# Which of the crystals of space group R-3m has the wanted degree of spin polarisation near the Fermi level

Candidates: 14 crystals of space group R-3m. Wanted: a degree of spin polarisation near the Fermi level of 43.03 %, tolerance 2.00 %. The degree of spin polarisation near the Fermi level is computed candidate by candidate with r2SCAN in VASP. Geometry relaxation was done separately, using PBEsol.

Already available for all candidates: the mean atomic mass.

```
candidate  mean atomic mass (u)
Co5Cu3                    60.66
CoNi2Cu2                  60.68
Mn3Fe4                    55.46
GdYAs2                    99.00
Al2Ru5                    79.90
NaNiO2                    28.42
GdYSb2                   122.42
Co3Sn2                    82.84
MnFe3                     55.62
Al2Co5                    49.80
GdYP2                     77.03
NiPt                     126.89
CoNi3                     58.75
CoNi6Pd                   64.69
```

Guide for this search: among crystals of space group R-3m, those with a higher mean atomic mass mostly have a lower degree of spin polarisation near the Fermi level. This comes from earlier results. Mn3Fe4 is calculated first. It gives 53.47 %. The value is too high, so the search moves to a higher mean atomic mass. CoNi6Pd has 64.69 u, and its result is 71.35 %. The result for CoNi6Pd moved away from the target, against the rule of thumb. The mean atomic mass is not all that counts. The search goes on. Since the value is too high, we picked GdYAs2, which has a higher mean atomic mass of 99.00 u. The result is 27.81 %. By a straight line through the last two points, the target lies at a mean atomic mass of about 87.01 u. The next pick is Co3Sn2 (82.84 u), which gives 44.42 %. This is the crystal the search was for. The search ends.